Which of 8 crystals with the half-Heusler structure that contain arsenic has a maximum zone-centre phonon frequency without LO shift of 293.1 cm⁻¹, within 5.0 cm⁻¹? I worked through them one at a time with PBEsol calculations in GPAW.

Earlier calculations give the bulk modulus of each candidate, listed in the table below.

\begin{tabular}{lr}
\hline
candidate & bulk modulus (GPa) \\
\hline
TiCoAs & 181.9 \\
NbFeAs & 207.5 \\
ZrCoAs & 168.4 \\
CaAuAs & 69.9 \\
LiHgAs & 52.6 \\
ZnCuAs & 92.0 \\
AuSiAs & 109.0 \\
FeSiAs & 155.8 \\
\hline
\end{tabular}

For crystals with the half-Heusler structure that contain arsenic, earlier results show that those with a higher bulk modulus mostly have a higher maximum zone-centre phonon frequency without LO shift, so I used that to guide the choice.

For CaAuAs, my first candidate, the maximum zone-centre phonon frequency without LO shift is 209.1 cm⁻¹.

The value is too low, so ZrCoAs is tried next for its higher bulk modulus of 168.4 GPa. It gives 259.6 cm⁻¹.

That is too low. The next candidate has a higher bulk modulus. It is NbFeAs, at 207.5 GPa, and it gives 291.8 cm⁻¹.

So this is the crystal I was looking for.